### Dependence of the Debye temperature of CdO (rock salt) on share of Cd replaced by Ca

The aim is the share of Cd replaced by Ca that brings the Debye temperature of CdO (rock salt) to 356 K within 20 K. The calculations use PBEsol in VASP. Calculations are available only at 0, 25, 50, 75 and 100 %.

The first run, at 100 %, gives 668 K.

At the extreme setting the first result was too high, which leaves settings on one side only. The next run, at 75 %, gave 557 K.

Drawing a straight line through the last two results gives about 30 % for the target. At 25 %, the nearest setting available, the result is 409 K.

From the last two runs, a linear estimate puts the target at about 7 %. The closest available setting is 0 %, which gives 348 K.

This result lies within the tolerance, which ends the search after four runs.